## The mean nearest-neighbour distance of HgSe (zinc blende) as a function of share of Hg replaced by Zn

At which share of Hg replaced by Zn does the mean nearest-neighbour distance of HgSe (zinc blende) reach 2.5117 Å, within 0.0100 Å? This is answered by calculations with PBEsol in GPAW. For this question, the available settings are 0, 25, 50, 75 and 100 % only.

Starting at 75 %, the calculation gives 2.4747 Å. With the value below the target and no trend yet known, the next run is at 50 %. It yields 2.5058 Å. This is within the tolerance, so the search ends.